How the biaxial strain in the (0001) plane can bring Bi4Te3 (R-3m) to a wanted mean nearest-neighbour distance

Using VASP with PBE, runs at several settings were made to find the biaxial strain in the (0001) plane at which the mean nearest-neighbour distance of Bi4Te3 (R-3m) is 3.103 Å, within 0.003 Å. Only the settings -3, -1.5, 0, +1.5 and +3 % were available for the runs.

At 0 %, the first calculation gives 3.130 Å. It is known that stretching a crystal usually moves its atoms apart. As the current value was too high, this pointed towards -3 %, and that run returned 3.101 Å. This value is sufficiently close to the target, and so no further runs were needed. If one interpolates between the runs, the value of exactly 3.103 Å would lie at about -2.79 %.